The aim is a minimum direct gap of 10.75 eV for BN (wurtzite), within 0.02 eV. The strain along [11-20] under uniaxial stress required is searched for with GLLB-SC in GPAW 26.7.0. The crystal structures had been relaxed beforehand with PBEsol. Calculations are available for 0, +1, +2 and +3 % only.

The search is started at 0 %, which gives 10.87 eV. A value that is too high was obtained in the first run, which used the extreme setting. Only one side is therefore left, and +1 % is run next, giving 10.74 eV. This is within the tolerance, and the search is ended. An interpolation between the runs gives about +0.92 % as the setting for exactly 10.75 eV.